This search looks for a crystal with an ionisation energy of 5.021 eV, within 0.020 eV, among 9 films that contain antimony. Each candidate is calculated separately with HSE03 as implemented in VASP. Before these calculations, all structures were relaxed with r2SCAN.

Values of band gap for the candidates, as obtained in earlier calculations, are collected below.

```
candidate          crystal structure    film  band gap (eV)
BSb(110)                 zinc blende   9.2 Å          0.675
InSb(11-20)                 wurtzite   4.6 Å          1.824
GaIn2SbAs2(100)                 Imm2   4.3 Å          1.914
Ga3Sb2As(100)                  I-4m2   4.2 Å          1.279
GaIn2Sb3(010)                   Imm2  13.5 Å          0.751
Ga5Sb2As2P(11-20)                R3m   8.2 Å          1.327
In5Sb3P2(100)                   Imm2   6.6 Å          0.767
ZnSnSb2(110)                   I-42d   8.9 Å          0.443
Al2InSb3(010)                   Imm2  13.3 Å          1.030
```

Earlier results for films that contain antimony show that those with a larger band gap mostly have a higher ionisation energy. This guides the choice of candidates.

Starting with ZnSnSb2(110), the calculated ionisation energy is 4.772 eV.

This is below the target, so a crystal with a larger band gap is taken next: Al2InSb3(010), with a band gap of 1.030 eV. It gives 5.023 eV.

With this result the target of 5.021 eV is met within the tolerance, and the search among the crystals ends here.